The target is an elastic constant C13 of 97 GPa, within 6 GPa, among 9 crystals of space group P3m1 that contain nitrogen. Each candidate's elastic constant C13 is calculated in turn with PET-MAD-S 1.6 in UPET.

Earlier calculations already give the formation energy of every candidate. They are listed below.

```
candidate    formation energy (eV/atom)
GaBSbN                            0.043
Al4In2As5N                       −0.461
Y2ScAlGa4N8                      −1.059
YAl2InN4                         −1.094
HfNb2Mo3N6                       −0.875
Al3SbAsN                         −0.318
InB3N4                           −0.384
Al2Ga3BiN6                       −0.654
ScGa5N6                          −0.848
```

The choice of candidates rests on earlier results for crystals of space group P3m1 that contain nitrogen: those with a higher formation energy mostly have a lower elastic constant C13.

1. The search begins with Al4In2As5N, whose elastic constant C13 is 38 GPa.
2. Below the target. HfNb2Mo3N6 has a lower formation energy, −0.875 eV/atom, and gives 205 GPa.
3. The linear estimate from the last two results is a formation energy of about −0.607 eV/atom. The closest remaining candidate is Al2Ga3BiN6, at −0.654 eV/atom, giving 79 GPa.
4. Since the value is too low, the next choice is ScGa5N6, whose formation energy is lower at −0.848 eV/atom. The result is 98 GPa.

That meets the target of 97 GPa, and the search stops after four runs.